**Films with (11-20) faces: crystal with a given electron affinity**

We seek, among 8 films with (11-20) faces, one whose electron affinity is 3.678 eV within 0.040 eV, calculating the electron affinity of one candidate at a time with WC in PySCF. Before these calculations, the structures had been relaxed with PBEsol. The table lists the band gap of each candidate as obtained in earlier calculations.

| candidate | crystal structure | film | band gap (eV) |
|---|---|---|---|
| Ge5Te2Se2S(11-20) | R3m | 6.0 Å | 0.541 |
| AlInAsP(11-20) | P3m1 | 4.1 Å | 1.990 |
| AlP(11-20) | wurtzite | 5.8 Å | 1.255 |
| GeSnTeSe(11-20) | R3m | 8.4 Å | 0.591 |
| Al2AsP(11-20) | R3m | 5.9 Å | 0.222 |
| Pb2TeS(11-20) | R-3m | 4.4 Å | 1.421 |
| Al2SbP(11-20) | R3m | 4.1 Å | 1.827 |
| CdPbTe2(11-20) | R-3m | 8.8 Å | 0.467 |

Among films with (11-20) faces, a larger band gap has mostly gone with a smaller electron affinity in earlier results. The choice of candidate follows this trend.

Starting with CdPbTe2(11-20), the electron affinity comes out as 4.202 eV. The result exceeds the target. Next: AlP(11-20), whose band gap is larger (1.255 eV). Result: 4.567 eV. Result for AlP(11-20): further from the target, against expectation from band gap. The search continues nonetheless. Since the last result is too high, the next candidate has a larger band gap: AlInAsP(11-20), at 1.990 eV, giving 3.661 eV. 3.661 eV for AlInAsP(11-20) is within the tolerance. Search finished after three runs.